Which of 13 crystals that contain niobium has a bulk modulus of 194 GPa, within 7 GPa? I calculate the bulk modulus one candidate at a time with PET-OMat-S in UPET.

Earlier calculations give the formation energy of each candidate:

| candidate | structure | formation energy (eV/atom) |
|---|---|---|
| ZrTa2Nb2N5 | R3m | -1.096 |
| NbC | zinc blende | 0.028 |
| TiNb7N8 | P2/m | -1.033 |
| ZrNb3N4 | R-3m | -1.140 |
| Ta3NbN4 | Imm2 | -1.187 |
| NbCrCN | R3m | -0.445 |
| NbMoSi2 | R-3m | 0.003 |
| TaNb3P4 | Cmmm | -0.547 |
| Nb2Cr2C3 | I4/mmm | -0.093 |
| KNbH3 | cubic perovskite | 0.139 |
| ZrHf4NbN6 | P3m1 | -1.680 |
| HfNb5B4 | P4/m | -0.583 |
| Nb5VN6 | P-6m2 | -1.048 |

Guide for the choice: in earlier results for crystals that contain niobium, crystals with a higher formation energy have mostly had a lower bulk modulus.

I start with TiNb7N8, which gives 278 GPa. That is too high, so I turn to a crystal with a higher formation energy: NbCrCN, at -0.445 eV/atom. It gives 256 GPa. The result is above the target. Next is NbC, whose formation energy is higher at 0.028 eV/atom. It gives 194 GPa. This is the crystal I was looking for, so the search ends here.